The task was to identify which of 9 crystals of space group Pm has a band gap of 2.94 eV within 0.08 eV. The band gap was computed successively for individual candidates with HSE06+D3 in VASP.

The following table gives the volume per atom of the candidates, taken from earlier calculations.

```
candidate    volume per atom (Å³)
Al2Bi2Te3S3                26.839
HfTiS6                     19.547
Au2C2SN2O                  19.182
Ga2Bi2Te3S3                26.888
BaPb3O4                    19.526
ZrTiS6                     19.829
In2Sb2SeS                  32.520
Sc3SbTe4Se2                28.498
Sb5As3Se12                 26.729
```

For crystals of space group Pm, earlier results indicate that the band gap is mostly smaller where the volume per atom is larger. The search made use of this relation.

For HfTiS6, the first candidate, the calculation yields 1.43 eV. The value lies below the target. The next candidate, Au2C2SN2O, has a smaller volume per atom of 19.182 Å³ and gives 2.96 eV. The result lies within the tolerance, and this crystal is therefore the one sought.